### A search over the strain along [1-100] under uniaxial stress for a chosen uniaxial stress of BN (P6_3/mmc)

For BN (P6_3/mmc), the goal is a uniaxial stress of 11.13 GPa within 3.00 GPa, and rev-vdW-DF2 calculations in VASP are used to find the strain along [1-100] under uniaxial stress that achieves it. Only the settings -3, -1.5, +1.5 and +3 % were available for the calculations, and any answer must be drawn from them.

The first run, at -3 %, gives -26.30 GPa.

The value so far was too low. Because more stretching needs more tensile stress, the next run used +1.5 %, which gave 12.23 GPa. This meets the target of 11.13 GPa within the tolerance, and the search stops.